To locate the biaxial strain in the (0001) plane that brings the mean nearest-neighbour distance of Nb3AlC2 (P6_3/mmc) to 2.2959 Å (tolerance 0.0010 Å), we carried out a series of r2SCAN calculations with the unnamed plane-wave code. Calculations are available only at the following settings: -2, -1, 0, +1 and +2 %.

The first setting, 0 %, gives a value of 2.3059 Å.

It is known that stretching a crystal usually moves its atoms apart. As the value so far was too high, the search moved to -2 %, where the result was 2.2955 Å.

This lies within the tolerance of the target value, and the search therefore stops here.